# Screening crystals of space group Cm for a target band gap

A band gap of 1.28 eV, with a tolerance of 0.09 eV, is to be found among 10 crystals of space group Cm. Each candidate is calculated separately with LDA in GPAW 26.7.0. Prior to these calculations, the geometries were relaxed using another method, PBE.

The mean atomic mass is already known for every candidate and is listed below.

| candidate | mean atomic mass (u) |
|---|---|
| Sc3CoBC3 | 30.08 |
| Mg2CdO3 | 34.84 |
| Al3Ga3Bi2Sb3As | 95.69 |
| Ga4B3P7 | 37.72 |
| Ga5InSb3As2P | 84.13 |
| AlGa3Sb2As2 | 78.69 |
| AlIn3O6 | 46.74 |
| TaNbSe5 | 95.53 |
| CsLiH4SO5 | 21.33 |
| YAl2N3 | 30.82 |

Earlier results for crystals of space group Cm indicate that those with a higher mean atomic mass mostly have a smaller band gap, and the choice was guided by this. The search begins with AlIn3O6. Its band gap comes out as 0.86 eV. As the result is below the target, Ga4B3P7 was chosen next for its lower mean atomic mass (37.72 u). This gives 0.56 eV. Against expectation from mean atomic mass, the result for Ga4B3P7 is further off. Thus mean atomic mass is not all that counts, and the search proceeds. To bring the result up, CsLiH4SO5 was tried, having a lower mean atomic mass of 21.33 u. It gives 4.17 eV. A straight line through the last two results puts the target at a mean atomic mass of about 34.45 u. Of the remaining candidates, Mg2CdO3 comes nearest (34.84 u), and it gives 1.22 eV. This is therefore the crystal that was being looked for, with the target of 1.28 eV met within tolerance.